**Finding the right pressure for a chosen change in volume per atom in Ni3Ge (Cu3Au type)**

At which pressure does the change in volume per atom of Ni3Ge (Cu3Au type) reach -1.872 %, give or take 0.100 %? Calculations with SCAN in VASP 6.6.1 can answer that. Results can be obtained for 2, 4, 6 and 8 GPa and nothing in between.

The search opens at 4 GPa, with a result of -1.530 %.

It is too high so far, but one run alone cannot tell us which way to move. A second run at 8 GPa gives -2.984 %.

The target lies between the results at 4 GPa and 8 GPa, so the next run is at 6 GPa, in between. It gives -2.257 %.

The target of -1.872 % turns out to lie in a gap between two neighbouring settings, 4 GPa and 6 GPa. Neither result is within the tolerance, so no setting qualifies. The closer one is 4 GPa, with -1.530 %, and a straight-line estimate between them places the target at about 4.9 GPa.